The target is a density of 3.04 g/cm³, with a tolerance of 0.50 g/cm³, among 9 crystals of the Cu3Au type. Each candidate is calculated in turn with BLYP+D3(BJ) in VASP 6.6.1. For each candidate, the table gives the mean atomic mass, which is known beforehand.

| candidate | mean atomic mass (u) |
|---|---|
| CoPd3 | 94.5 |
| ScAl3 | 31.5 |
| CdCu3 | 75.8 |
| Fe3W | 87.8 |
| Hf3Au | 183.1 |
| ZnPt3 | 162.7 |
| HfH3 | 45.4 |
| SrMg3 | 40.1 |
| Ag3Au | 130.1 |

Within crystals of the Cu3Au type, earlier results point to a higher density for those with a higher mean atomic mass, in most cases. This serves as a guide in the search. For CoPd3, the first candidate, the result is 11.21 g/cm³. With the result too high, ScAl3 follows, having a lower mean atomic mass of 31.5 u. It gives 3.24 g/cm³. The search ends here, since this crystal meets the target of 3.04 g/cm³.